Which of 12 crystals that contain silicon has an elastic constant C44 of 175 GPa, within 6 GPa? Candidates are calculated one by one, using PET-MAD-S 1.6 in UPET 0.3.1. Earlier calculations give the following values of formation energy for the candidates.

| candidate | formation energy (eV/atom) |
|---|---|
| Mo3Si5C8 (P3m1) | 0.0875 |
| NbSi3Ge2C2 (P3m1) | 0.3011 |
| Si4GeC5 (I-4) | -0.2046 |
| Mo2SiP (P-6m2) | -0.5337 |
| Ru4SiSn3 (R3) | -0.1145 |
| Si5PbC6 (P3m1) | 0.1184 |
| ThCu2Si2 (P4/nmm) | -0.5375 |
| Si3Ge9Sn4 (P3m1) | 0.0971 |
| SiGe5N8 (I-4) | -0.3064 |
| SiSnAs2 (I-42d) | 0.1236 |
| Al2CuSiN4 (P-6m2) | -0.7224 |
| TiNbSi (P3m1) | -0.1203 |

In crystals that contain silicon, earlier calculations show the elastic constant C44 tending to be lower when the formation energy is higher. Candidates are chosen with this in mind. First candidate: Si3Ge9Sn4, giving an elastic constant C44 of 27 GPa. The value falls short of the target. We therefore moved to Mo2SiP, whose formation energy is lower at -0.5337 eV/atom, and obtained 188 GPa. Being too high, this points towards a higher formation energy. The candidate SiGe5N8, with a formation energy of -0.3064 eV/atom, gives 171 GPa. This is the crystal sought, and the search ends after three runs.